The task is to identify which of 12 crystals that contain antimony has a minimum direct gap of 0.553 eV within 0.100 eV. Candidates are calculated one after another with PBEsol, using Quantum ESPRESSO. The candidates are listed below together with their mean nearest-neighbour distance, taken from earlier calculations.

| candidate | structure | mean nearest-neighbour distance (Å) |
|---|---|---|
| ZnSb2O6 | P4_2/mnm | 2.0064 |
| NaBeSb | P6_3/mmc | 2.6941 |
| B3SbAs2 | P3m1 | 2.0877 |
| Al2Ga2Sb3As | Fmm2 | 2.5422 |
| ZrIrSb | half-Heusler | 2.7236 |
| LiNbAlSbO6 | Pm | 1.8893 |
| BiSbO4 | C2/c | 2.0219 |
| Li5SbO | F-43m | 2.1089 |
| ScPb2SbO6 | Fm-3m | 2.1658 |
| BaTaSbO6 | P312 | 2.0775 |
| Mg6Sb3As | R-3m | 2.7318 |
| Al2InSb2As | I-4m2 | 2.6097 |

The choice of the next candidate was guided by earlier results for crystals that contain antimony, according to which the minimum direct gap mostly falls as the mean nearest-neighbour distance rises.

The first candidate is LiNbAlSbO6, for which a minimum direct gap of 2.887 eV is obtained. This result is too high, so a crystal with a larger mean nearest-neighbour distance is taken next: Al2InSb2As, with a mean nearest-neighbour distance of 2.6097 Å. It gives 0.354 eV. A linear estimate from the two most recent results points to a mean nearest-neighbour distance of about 2.5531 Å. The nearest remaining candidate is Al2Ga2Sb3As, with 2.5422 Å, for which 0.506 eV is obtained. This is within the tolerance of the target, 0.553 eV, and this crystal is therefore identified as the one sought. The search ended after three runs.